At which pressure does the mean nearest-neighbour distance of CsBr (CsCl type) reach 3.4825 Å, within 0.0100 Å? r2SCAN calculations in VASP are used to find out. Calculations are available only at 0, 1.5, 3 and 6 GPa.

The search begins at 0 GPa, with a result of 3.7459 Å. Because pressure usually brings the atoms closer together, a value that is too high points to 1.5 GPa as the next setting. That run gives 3.6491 Å. By a linear estimate, the target lies at about 4.1 GPa. The next run uses 3 GPa, the nearest available, and gives 3.5802 Å. The last two runs, joined by a straight line, point to about 5.1 GPa. At 6 GPa, the nearest setting available, the result is 3.4821 Å. This is within the tolerance, so the search ends after four runs.

Table of all runs in chronological order:

```
pressure (GPa),mean nearest-neighbour distance (Å)
0,3.7459
1.5,3.6491
3,3.5802
6,3.4821
```